Which of 12 crystals that contain lead has an elastic constant C13 of 40.47 GPa, to within 4.00 GPa? We calculate the elastic constant C13 with MACE-MPA-0 in MACE 0.3.16, one candidate at a time.

For each candidate, the table lists the volume per atom from earlier calculations.

| candidate | structure | volume per atom (Å³) |
|---|---|---|
| Ni6PbSb | P4/mmm | 13.313 |
| Ge3SnPb2 | I-4m2 | 30.937 |
| CdPbSe2 | R-3m | 26.654 |
| GeSnPb7C7 | P3m1 | 19.988 |
| Li6NiPb2 | P-62m | 18.721 |
| CsPbI2Cl | P4/mmm | 47.575 |
| BaPbSO2 | P4/mmm | 20.470 |
| ZnPbS2 | P3m1 | 26.713 |
| Li4HgRh2Pb | R3m | 16.301 |
| Pt6PbSb | P4/mmm | 17.368 |
| Si6GePb2C7 | P3m1 | 13.595 |
| Hg2PbS3 | P-3m1 | 23.267 |

Among crystals that contain lead, a larger volume per atom has mostly gone together with a lower elastic constant C13 in earlier results, and this guides our choice.

1. The search opens with Li6NiPb2. Its elastic constant C13 is 16.50 GPa.
2. We fall short of the target, so the next candidate is Si6GePb2C7, with a smaller volume per atom of 13.595 Å³. Its result is 66.14 GPa.
3. Joining the last two results by a straight line, we expect the target at a volume per atom near 16.246 Å³. The closest remaining candidate is Li4HgRh2Pb (16.301 Å³), which gives 39.26 GPa.

This is our crystal: Li4HgRh2Pb gives 39.26 GPa, which meets the target of 40.47 GPa. The search took three runs.